## Adjusting pressure to reach a target density for Ga2S3 (R-3m)

We sought the pressure at which the density of Ga2S3 (R-3m) reaches 4.602 g/cm³, within 0.020 g/cm³, using r2SCAN+D3(BJ) calculations in VASP. Runs are available at 0, 1.5, 3, 4.5 and 6 GPa and at no other settings.

At 0 GPa, the calculated value is 4.178 g/cm³.

Because pressure raises the density, a result that is too low points towards 3 GPa. The calculation at that setting gives 4.431 g/cm³.

The last two values, joined by a straight line, point to about 5.0 GPa. Since 4.5 GPa is the closest available setting, it was used next and gives 4.525 g/cm³.

From the last two runs, a linear estimate puts the target at approximately 5.7 GPa. At 6 GPa, the closest available setting, the value is 4.611 g/cm³.

As this falls within the tolerance, the search stops, having taken four runs in total.